For Mg2SiO4 (Pnma), I searched for the pressure that gives a mean nearest-neighbour distance of 1.720 Å within 0.001 Å, using calculations with rigid-ion Morse in LAMMPS. Only 0, 2.5, 5 and 7.5 GPa could be used as settings in my runs.

My first run, at 0 GPa, gave 1.736 Å.

Because pressure usually brings the atoms closer together, and my value was too high, I tried 2.5 GPa next and obtained 1.730 Å.

Using the last two runs for a linear estimate, I expected the target at roughly 6.7 GPa. At 7.5 GPa, the closest setting I had, the result was 1.720 Å.

That is close enough to the target of 1.720 Å, and the search ended after three runs.